### Screening crystals of space group R3 by formation energy

The question is which of 9 crystals of space group R3 has a formation energy of -1.299 eV/atom, within 0.070 eV/atom. I calculated the formation energy one candidate at a time with SevenNet-l3i5 in SevenNet 0.13.0. Here is the mean nearest-neighbour distance for each candidate, taken from earlier calculations:

| candidate | mean nearest-neighbour distance (Å) |
|---|---|
| ScAl3O6 | 1.90 |
| FeCo6RuSi8 | 2.32 |
| Ga3InO6 | 1.98 |
| AlGaO3 | 1.89 |
| Al2GaInO6 | 1.94 |
| Co3IrSi3Ge | 2.34 |
| Co3PdSi3Ge | 2.36 |
| Li2SnTeO6 | 1.97 |
| Mg2GeSnSe6 | 2.63 |

Among crystals of space group R3, a larger mean nearest-neighbour distance has mostly gone with a higher formation energy in earlier results. I relied on that when picking candidates. First I calculated ScAl3O6 and got -3.100 eV/atom. To bring the value up, Co3PdSi3Ge is chosen for its larger mean nearest-neighbour distance (2.36 Å). Result: -0.447 eV/atom. This is too high, so a crystal with a smaller mean nearest-neighbour distance is next: Ga3InO6, with 1.98 Å. It gives -1.733 eV/atom. The value is too low, so FeCo6RuSi8 is tried next for its larger mean nearest-neighbour distance of 2.32 Å. It gives -0.595 eV/atom. Short answer: I didn't find one. Based on the results so far and the rule behind the search, the crystal should have a mean nearest-neighbour distance between 1.98 Å and 2.32 Å, and I have no untried candidate in that range. For reference, the closest was Ga3InO6 with -1.733 eV/atom.